Among 11 films that contain phosphorus, we look for one with an electron affinity of 3.2 eV, within 0.1 eV. We calculate candidates one by one with PBE in GPAW 26.7.0. The structures come from an earlier relaxation with PBEsol. Earlier calculations give the band gap of each candidate:

```
candidate         crystal structure    film  band gap (eV)
Hg2P3Cl(001)                   C2/c   3.7 Å            2.0
Ga2InP3(100)                   Imm2   7.9 Å            1.3
Al2In3As2P3(010)                 Cm   8.2 Å            1.3
Al3In2P5(100)                  Imm2   8.0 Å            1.4
In3SbP2(100)                  I-4m2   8.6 Å            0.8
AlB3As2P2(010)                   Cm   8.5 Å            0.4
Ga3Bi2P(100)                   Imm2   8.5 Å            0.6
Al2GaAs2P(100)                 Imm2   5.9 Å            0.3
GaP(10-10)                 wurtzite  13.3 Å            1.4
Al2GaAsP2(010)                 Imm2  11.7 Å            1.0
Zn2PI(11-20)                   P3m1   8.1 Å            1.9
```

For films that contain phosphorus, earlier results link a larger band gap to a smaller electron affinity in most cases. We let this steer the search.

The first candidate is In3SbP2(100). It gives 3.8 eV. That is too high, so we turn to a crystal with a larger band gap: Al3In2P5(100), with 1.4 eV. It gives 4.2 eV. The result for Al3In2P5(100) moves away from the target, against the rule of thumb, so the band gap does not decide everything. Since the value lies above the target, we move to a larger band gap and take Hg2P3Cl(001), at 2.0 eV. It yields 3.2 eV. This is the crystal we are looking for, so the search stops here.